The search concerns which of 15 crystals of space group P3m1 that contain sulfur has a band gap of 1.30 eV to within 0.06 eV. Candidates are evaluated one by one using HSE06@PBE in GPAW 26.7.0. The geometries used here were obtained from an earlier relaxation with PBEsol. The table below lists the previously known mean atomic mass of each candidate.

```
candidate   mean atomic mass (u)
MgCd2S3                     57.6
Mg3CdTeS3                   51.1
Be2CdHgS4                   57.4
Mg3Sn3SeS5                  55.7
Mg5Cd3S8                    44.7
Zn3Te2S                     80.6
Zn2Cd4SeS5                  68.3
CdSnS2                      73.8
Zn2CdHgS4                   71.5
Be3HgSe2S2                  56.2
Zn3Cd2HgS6                  67.8
MgHg2S3                     86.9
Mg3Cd3SeS5                  54.1
MgZn2S3                     41.9
Zn2HgS3                     71.3
```

Among crystals of space group P3m1 that contain sulfur, a smaller band gap has mostly been found together with a higher mean atomic mass in earlier work. The selection is guided accordingly. A value of 1.74 eV is obtained for Mg3CdTeS3, the first candidate. As the result is too high, MgCd2S3 is calculated next, its mean atomic mass of 57.6 u being higher. It yields 2.55 eV. Contrary to expectation, the result for MgCd2S3 departs further from the target. The mean atomic mass thus provides only a partial guide, and the search goes on. A higher mean atomic mass is sought next because the value is too high, and Zn3Te2S, with a mean atomic mass of 80.6 u, gives 1.23 eV. A lower mean atomic mass is sought next because the value is too low, and CdSnS2, with a mean atomic mass of 73.8 u, gives 1.33 eV. With this value, the target of 1.30 eV is reached, and this crystal was taken as the answer after four runs.